The question considered is which share of Co replaced by Cu brings the distance to the site's neighbours of YCo5 (P6/mmm) to 2.394 Å, with a tolerance of 0.001 Å. It is answered by PBEsol calculations in VASP 6.6.1. The search is restricted to the computed settings, namely 0, 3.33, 6.67 and 10 %.

A first calculation at 6.67 % gives 2.414 Å.

Being too high, the result calls for a second run. With no direction known from one run, 10 % is chosen, giving 2.417 Å.

As the previous step increased the distance from the target, the next run is at 0 %, on the opposite side. It yields 2.394 Å.

This value lies within the tolerance of the target, and the search stops after three runs.